The task is to find which of 11 crystals that contain gallium has a maximum zone-centre phonon frequency without LO shift of 422.36 cm⁻¹, within 20.00 cm⁻¹. The maximum zone-centre phonon frequency without LO shift is computed with PET-OMat-S in UPET, one candidate at a time.

The table below lists the volume per atom of each candidate, taken from earlier calculations.

| candidate | volume per atom (Å³) |
|---|---|
| Al2Ga6PN7 (Cm) | 12.43 |
| Ga2In2As3N (Pm) | 22.88 |
| Y2GaRe4GeC2 (Amm2) | 16.30 |
| AlGaNi2Cu2Ru2 (P4mm) | 12.51 |
| NbGaCu4O8 (I-4m2) | 12.13 |
| GaTlSeS (P4/mmm) | 23.59 |
| Ga3BSbP3 (P3m1) | 20.20 |
| GaAlP2 (P3m1) | 20.89 |
| Y2Sc5GaN8 (P4/mmm) | 12.23 |
| Zn3Ga2Ag3 (Pmm2) | 16.63 |
| AlGa7Pt4 (Amm2) | 18.04 |

We rely on a trend seen earlier for crystals that contain gallium: where the volume per atom is larger, the maximum zone-centre phonon frequency without LO shift is mostly lower. This helps decide which candidate comes next.

1. Starting with Y2Sc5GaN8, we obtain 623.93 cm⁻¹.
2. Since the value is too high, the next choice is Y2GaRe4GeC2, whose volume per atom of 16.30 Å³ is larger. It yields 857.50 cm⁻¹.
3. With Y2GaRe4GeC2, the value moved further from the target, which the rule of thumb did not predict. Volume per atom alone is not enough, so we keep searching. Since the value is too high, the next choice is GaTlSeS, whose volume per atom of 23.59 Å³ is larger. It yields 179.56 cm⁻¹.
4. The last two results, joined by a straight line, indicate a volume per atom of about 20.98 Å³. The next candidate is therefore GaAlP2, whose volume per atom of 20.89 Å³ is closest, and the calculation gives 424.77 cm⁻¹.

This crystal meets the target of 422.36 cm⁻¹ within the tolerance, so it is the one we were looking for, found after four runs.